**The search for a specified band gap among sheets that contain sulfur**

Among 13 sheets that contain sulfur, we seek one with a band gap of 1.924 eV (within 0.040 eV). Candidates are calculated singly, with r2SCAN+D4 in the unnamed code, until one meets this.

Previous calculations provide the mean nearest-neighbour distance of each candidate, and the table below gathers them together.

| candidate | form | mean nearest-neighbour distance (Å) |
|---|---|---|
| AlIn5TeSe3S2 | single layer | 2.53 |
| Ga4TeSeS2 | single layer | 2.39 |
| Bi4SeS5 | 3 layers | 2.78 |
| Al4In2TeSe3S2 | single layer | 2.43 |
| Al5InTeSe3S2 | single layer | 2.42 |
| In6TeSe3S2 | single layer | 2.61 |
| InS | single layer | 2.53 |
| Al6TeSe3S2 | single layer | 2.41 |
| In4TeSeS2 | single layer | 2.58 |
| In2SeS | 2 layers | 2.58 |
| Cu2SO4 | 2 layers | 1.59 |
| GaInS2 | single layer | 2.43 |
| In6Te2Se3S | 2 layers | 2.64 |

For sheets that contain sulfur, previous results indicate that the band gap is mostly smaller where the mean nearest-neighbour distance is larger. The search makes use of this when choosing the next crystal.

For the first candidate, GaInS2, the band gap comes out at 2.411 eV. Since the value exceeds the target, the next candidate should have a larger mean nearest-neighbour distance. This is Bi4SeS5, at 2.78 Å, which yields 0.814 eV. As the result lies below the target, the next choice is AlIn5TeSe3S2, with a smaller mean nearest-neighbour distance of 2.53 Å. It gives 1.920 eV. This crystal meets the requirement, and the search is complete.